Picking a crystal with a set degree of spin polarisation near the Fermi level from crystals that contain lanthanum

Which of 9 crystals that contain lanthanum has a degree of spin polarisation near the Fermi level of 59 %, within 3 %? The degree of spin polarisation near the Fermi level is calculated for one candidate at a time, with LDA in GPAW. The crystal structures had been relaxed with PBEsol before these calculations. For every candidate, the mean atomic mass is known in advance and given below.

| candidate | mean atomic mass (u) |
|---|---|
| La2TiCoO6 (Fm-3m) | 48.06 |
| La2TiMnS6 (Fm-3m) | 57.30 |
| La2MnNiS6 (Fm-3m) | 58.38 |
| LaTiAl2O6 (P-3m1) | 33.67 |
| La2AlFeO6 (P4/mmm) | 45.66 |
| LaMn2Ge2 (I4/mmm) | 78.81 |
| LaCo5 (P6/mmm) | 72.26 |
| LaCrGe3 (P6_3/mmc) | 81.76 |
| LaMnZn2 (P4/mmm) | 81.15 |

Among crystals that contain lanthanum, a higher mean atomic mass mostly goes with a lower degree of spin polarisation near the Fermi level, according to earlier results. The search uses this to choose the next candidate.

1. We start with La2TiMnS6, which gives 24 %.
2. This is too low, so a crystal with a lower mean atomic mass is tried next: LaTiAl2O6, whose mean atomic mass is 33.67 u. It gives 89 %.
3. A linear estimate based on the last two results points to a mean atomic mass of about 44.58 u, and La2AlFeO6, the nearest remaining candidate at 45.66 u, yields 58 %.

This is the crystal that was sought, and no further candidates need to be checked.